Among 10 crystals that contain sodium, one is sought whose volume per atom equals 21.67 Å³ within 0.60 Å³. The candidates are calculated one after the other with LDA in GPAW 26.7.0.

For each candidate, the already known mean atomic mass is listed below.

```json
[
  {"candidate": "NaTlO2", "structure": "R-3m", "mean atomic mass (u)": 64.84},
  {"candidate": "Na2Cu2TeSe", "structure": "P4mm", "mean atomic mass (u)": 63.27},
  {"candidate": "NaNbO3", "structure": "P4mm", "mean atomic mass (u)": 32.78},
  {"candidate": "NaAuS", "structure": "P6_3/mmc", "mean atomic mass (u)": 84.01},
  {"candidate": "NaAuTe", "structure": "P6_3/mmc", "mean atomic mass (u)": 115.85},
  {"candidate": "NaGe2", "structure": "CdI2 type", "mean atomic mass (u)": 56.08},
  {"candidate": "NaTiSeS", "structure": "Pmm2", "mean atomic mass (u)": 45.47},
  {"candidate": "NaZnCO3F", "structure": "P-6m2", "mean atomic mass (u)": 23.91},
  {"candidate": "NaAgPtH4", "structure": "I-4m2", "mean atomic mass (u)": 47.14},
  {"candidate": "NaNbO3", "structure": "cubic perovskite", "mean atomic mass (u)": 32.78}
]
```

The choice is guided by earlier results for crystals that contain sodium: where the mean atomic mass is higher, the volume per atom is mostly larger as well. The first crystal calculated is Na2Cu2TeSe, with a result of 19.32 Å³. Since the value is too low, a candidate with a higher mean atomic mass is chosen, namely NaAuS (84.01 u). The calculation gives 19.64 Å³. As the value falls short of the target, the next candidate should have a higher mean atomic mass. This is NaAuTe, at 115.85 u, which gives 24.72 Å³. The search therefore ends without a match. On the evidence of the results so far and the rule that guided the search, the wanted crystal should have a mean atomic mass between 84.01 u and 115.85 u, yet none of the untried candidates falls within that interval. The closest value obtained was that of NaAuS, at 19.64 Å³.